## Tuning the density of Zr3HfO8 (P-4m2) by biaxial strain in the (001) plane

The question is which biaxial strain in the (001) plane brings the density of Zr3HfO8 (P-4m2) to 7.11 g/cm³, within 0.02 g/cm³. It is answered by SevenNet-0 calculations carried out with SevenNet 0.13.0. Runs are available at -2.4, -1.6, -0.8 and 0 % and at no intermediate or further settings.

The first run, at 0 %, gives 6.91 g/cm³. The result so far is too low. Since stretching a crystal usually lowers its density, the next run used -0.8 %, which gave 6.99 g/cm³. The change was in the right direction but too small. Going further, to -2.4 %, gives 7.16 g/cm³. The straight line through the two most recent results crosses the target at about -1.93 %. At -1.6 %, the nearest setting available, the result is 7.08 g/cm³. The target of 7.11 g/cm³ lies between the results for -2.4 % and -1.6 %, which are neighbouring settings, but neither result is within the tolerance. The closest is -1.6 %, with 7.08 g/cm³. A straight line between the two results reaches the target at about -1.90 %.

The table below records each of the runs described above in the sequence in which they were carried out.

| strain (%) | density (g/cm³) |
|---|---|
| 0 | 6.91 |
| -0.8 | 6.99 |
| -2.4 | 7.16 |
| -1.6 | 7.08 |